The question here is which of 13 crystals of three elements has a formation energy of -0.6318 eV/atom, within 0.0500 eV/atom. The formation energy is calculated with PBEsol in VASP, one candidate at a time.

Earlier calculations give the mean nearest-neighbour distance for every candidate, as follows:

```
candidate  structure  mean nearest-neighbour distance (Å)
Al4Sb3P         Cmmm                               2.7953
FeNi6Pt        Fm-3m                               2.5107
Ti3Al3C4        P3m1                               2.0528
ScBN2           R-3m                               1.9699
MnHg2Pb2        Fmmm                               2.7377
LiCuO2          R-3m                               2.0219
Ag3BiTe4        C2/m                               2.8370
Ga2PbTe4        Cccm                               2.7369
TiAl3Ni2      P4/mmm                               2.5298
Li2AgSn        F-43m                               2.8064
ZnCd3S4           Cm                               2.4239
AlCu9Pt2      P4/mmm                               2.5683
InSnO4         I-4m2                               2.0666
```

For crystals of three elements, earlier results suggest that the mean nearest-neighbour distance and the formation energy mostly rise together: a larger mean nearest-neighbour distance tends to mean a higher formation energy. I chose the candidates with this in mind.

1. The first candidate was MnHg2Pb2, with a formation energy of 0.2178 eV/atom.
2. Since the result is above the target, I moved to a smaller mean nearest-neighbour distance and took InSnO4 (2.0666 Å), which gave -1.2904 eV/atom.
3. Drawing a straight line through the last two results, the target should lie near a mean nearest-neighbour distance of 2.3597 Å. The closest remaining candidate is ZnCd3S4 (2.4239 Å), which gave -0.6578 eV/atom.

Since that is close enough to -0.6318 eV/atom, this crystal is the one the search was meant to find, and the search ends after three runs.